Among 10 crystals of space group P3m1, one with an elastic constant C12 of 100 GPa is wanted, to within 8 GPa. The elastic constant C12 is obtained for each candidate in turn with MACE-MPA-0, using MACE.

For each candidate, the volume per atom is already known from previous calculations and is tabulated below.

```json
[
  {"candidate": "LiCrAsCl", "volume per atom (Å³)": 18.3},
  {"candidate": "ZnCd2Te3", "volume per atom (Å³)": 34.4},
  {"candidate": "InCuPd", "volume per atom (Å³)": 16.2},
  {"candidate": "Ni6Ru2Si3Ge", "volume per atom (Å³)": 11.8},
  {"candidate": "SrMgCuBi2", "volume per atom (Å³)": 30.1},
  {"candidate": "Hf5NbC3N3", "volume per atom (Å³)": 11.8},
  {"candidate": "Al2Ga3InP6", "volume per atom (Å³)": 21.8},
  {"candidate": "Ta2Si3C5", "volume per atom (Å³)": 11.9},
  {"candidate": "LaAl3O6", "volume per atom (Å³)": 12.1},
  {"candidate": "CoIrMo2", "volume per atom (Å³)": 14.0}
]
```

For crystals of space group P3m1, previous results indicate that the volume per atom and the elastic constant C12 tend to move in opposite directions, a larger volume per atom mostly accompanying a lower elastic constant C12. The next candidate is chosen with this in mind.

The first candidate is CoIrMo2, with an elastic constant C12 of 231 GPa. Too high, so the search moves to a larger volume per atom. SrMgCuBi2, at 30.1 Å³, yields 32 GPa. Since the result falls short of the target, Al2Ga3InP6 is chosen next for its smaller volume per atom of 21.8 Å³. Its value is 56 GPa. That falls short, so the next candidate is LiCrAsCl, with a smaller volume per atom of 18.3 Å³. The calculation gives 32 GPa. The value for LiCrAsCl departs from the target, contrary to expectation from its volume per atom. Other factors play a part, and the search proceeds. Since the result falls short of the target, InCuPd is chosen next for its smaller volume per atom of 16.2 Å³. Its value is 101 GPa. Being within the tolerance, this crystal satisfies the search, and no further candidates are examined.